The question was at which biaxial strain in the (001) plane the mean nearest-neighbour distance of MoGe (P2_13) would come to 2.529 Å, with a tolerance of 0.001 Å. Calculations with PBE in CP2K 2026.2 were used to answer it. Runs could be carried out only at -1, 0, +1 and +2 %.

The search began with a run at 0 % and a result of 2.513 Å. The result was too low, and it is known that stretching a crystal usually moves its atoms apart. The search therefore moved to +1 %, which gave 2.521 Å. The last two runs, joined by a straight line, pointed to about +2.0 %. The next run was therefore made at +2 %, the nearest available setting, and gave 2.529 Å. That result was close enough to 2.529 Å, so the search stopped after three runs.